## Work function of NbN (WC type) as a function of thickness of a film with (11-20) faces

The aim here is to find the thickness of a film with (11-20) faces at which NbN (WC type) has a work function of 3.96 eV, within 0.01 eV. The work function was calculated with PBE in CP2K. All structures were taken from an earlier relaxation with PBEsol. Runs could be performed only at 4.4, 5.9, 7.3 and 8.8 Å.

We started at 7.3 Å, which gives 4.01 eV. The value is above the target. Since one run alone cannot tell us which way to go, we tried 5.9 Å next and obtained 3.96 eV. This is within the tolerance of the target, and the search ends here.